Calculations with LDA in VASP were used to establish at which strain along [010] under uniaxial stress the density of GeSnSe4 (P2_1/c) comes to 5.589 g/cm³, with a tolerance of 0.004 g/cm³. Of all conceivable settings, runs are possible only at -0.8, 0, +0.8 and +1.6 %.

Starting at 0 % gave 5.637 g/cm³.

Because stretching a crystal usually lowers its density, a result that is too high indicates on which side the next setting lies. +1.6 % was therefore run, giving 5.586 g/cm³. The target of 5.589 g/cm³ is thereby met within the tolerance, and the search was stopped.